## Setting the pressure for a given elastic constant C11 of KTaO3 (cubic perovskite)

The elastic constant C11 of KTaO3 (cubic perovskite) is to be brought to 456.14 GPa, within 3.00 GPa, by choice of the pressure. Runs at several settings are calculated with PBEsol in VASP. The runs are restricted to 0, 2, 4 and 6 GPa.

First, 2 GPa is tried. This gives 474.61 GPa.
Too high a value is found, but one run does not show the direction. A second run at 0 GPa gives 455.72 GPa.
Since the tolerance is satisfied, the search stops at this point, after two runs.